Among 11 crystals that contain selenium, one is to be found whose density equals 7.572 g/cm³ within a tolerance of 0.100 g/cm³. The candidates are calculated one after another, with PBEsol+U in Quantum ESPRESSO. The following table gives the known mean atomic mass of every candidate.

\begin{tabular}{lrr}
\hline
candidate & structure & mean atomic mass (u) \\
\hline
ZnHgSe2 & P-4m2 & 106.0 \\
Zn2SeS & P-4m2 & 60.4 \\
MgZnSeS & P3m1 & 50.2 \\
ZnHgSe2 & P3m1 & 106.0 \\
ScCuSe2 & I-42d & 66.6 \\
ZnHg3Se4 & Amm2 & 122.9 \\
HgCdSe2 & P-4m2 & 117.7 \\
Al3AuAs2Se2 & P-4m2 & 73.2 \\
Al3CuAs2Se2 & P-4m2 & 56.5 \\
FeRuSe4 & P2/m & 78.8 \\
AlHgSbSe & R3m & 107.1 \\
\hline
\end{tabular}

For crystals that contain selenium, earlier results indicate that the density is mostly higher where the mean atomic mass is higher. This trend is used in choosing the next candidate.

A first calculation is made for ZnHgSe2 (P-4m2), giving 6.871 g/cm³. Since the result falls short of the target, the next candidate should have a higher mean atomic mass. HgCdSe2 is chosen (117.7 u), and 6.882 g/cm³ is obtained. This is too low, so a crystal with a higher mean atomic mass is taken next: ZnHg3Se4, whose mean atomic mass is 122.9 u. It gives 7.492 g/cm³. This result is within the tolerance of the target, so the search among the crystals is complete.